# Looking through crystals of two elements for a given volume per atom

We're looking among 12 crystals of two elements for one with a volume per atom of 12.6 Å³, give or take 0.6 Å³. Each candidate is calculated with PBE+D3(BJ) in VASP, one after the other.

The mean atomic mass of every candidate is known in advance, so here it is.

<table>
<tr><th>candidate</th><th>structure</th><th>mean atomic mass (u)</th></tr>
<tr><td>YN</td><td>rock salt</td><td>51</td></tr>
<tr><td>SiO2</td><td>P3_221</td><td>20</td></tr>
<tr><td>SnSe2</td><td>Amm2</td><td>92</td></tr>
<tr><td>SiC</td><td>rock salt</td><td>20</td></tr>
<tr><td>WSe2</td><td>C2</td><td>114</td></tr>
<tr><td>PN</td><td>CsCl type</td><td>22</td></tr>
<tr><td>Sc2C</td><td>P-3m1</td><td>34</td></tr>
<tr><td>TiB2</td><td>P6/mmm</td><td>23</td></tr>
<tr><td>NaCl</td><td>CsCl type</td><td>29</td></tr>
<tr><td>MoTe2</td><td>R-3m</td><td>117</td></tr>
<tr><td>HfO2</td><td>CdI2 type</td><td>70</td></tr>
<tr><td>HgS</td><td>rock salt</td><td>116</td></tr>
</table>

For crystals of two elements, the mean atomic mass and the volume per atom have mostly risen together in earlier results: a higher mean atomic mass, a larger volume per atom. That tells us where to look next.

So we try MoTe2 first, and the volume per atom is 23.5 Å³. Too high. We go to a lower mean atomic mass and take YN, whose mean atomic mass is 51 u. That gives 14.4 Å³. If we draw a straight line through the last two points, the target sits at a mean atomic mass near 38 u. The closest remaining candidate is Sc2C, at 34 u, which gives 17.4 Å³. The rule of thumb doesn't hold for Sc2C: the result got further from the target, so other things matter besides the mean atomic mass. Since that's too high, we look for a lower mean atomic mass. For SiO2 the mean atomic mass is 20 u, and the result is 12.6 Å³. That meets the target of 12.6 Å³ within the tolerance, so this crystal is the answer. The search took four runs.